**Adjusting the strain along [0001] under uniaxial stress to reach a target volume per atom in TiCrSiC (R3m)**

For TiCrSiC (R3m), the aim was to find the strain along [0001] under uniaxial stress at which the volume per atom reaches 11.614 Å³, to within 0.010 Å³. The calculations were made with MACE-MPA-0 in MACE. Runs are possible only at the following settings: -4.5, -3, -1.5 and 0 %.

The calculation at 0 %, the first of the series, gave 11.842 Å³. With the result too high, I relied on the fact that stretching a crystal usually gives it more volume. That points towards -3 %, which gave 11.687 Å³. A linear estimate based on the last two runs gives about -4.4 %, so I took the nearest available setting, -4.5 %. It gave 11.615 Å³. With this result the target is met within the tolerance, after three runs.

All runs referred to so far appear in the table below, in the sequence in which they were performed.

| strain (%) | volume per atom (Å³) |
|---|---|
| 0 | 11.842 |
| -3 | 11.687 |
| -4.5 | 11.615 |